Setting the phonon-limited hole mobility at 300 K in the strained plane of MoN2 (P-6m2) through the biaxial strain in the (0001) plane

Goal: the biaxial strain in the (0001) plane at which MoN2 (P-6m2) has a phonon-limited hole mobility at 300 K in the strained plane of 1569 cm²/(V s), within 20 cm²/(V s). Calculations with r2SCAN in VASP. The mobility also draws on other calculations: HSE06 bands from VASP, and GGA electron–phonon couplings from Quantum ESPRESSO. Runs are possible only at 0, +0.75, +1.5 and +2.25 %.

At 0 % the result is 1951 cm²/(V s). Value too high at the extreme setting of the first run. That leaves settings on one side only. Next: +0.75 %, giving 1865 cm²/(V s). Right direction, not far enough. Next +1.5 %: 1697 cm²/(V s). A straight line through the last two results points to about +2.07 %. +2.25 % is the nearest setting and gives 1567 cm²/(V s). That meets the target of 1569 cm²/(V s) within tolerance after four runs. Search complete.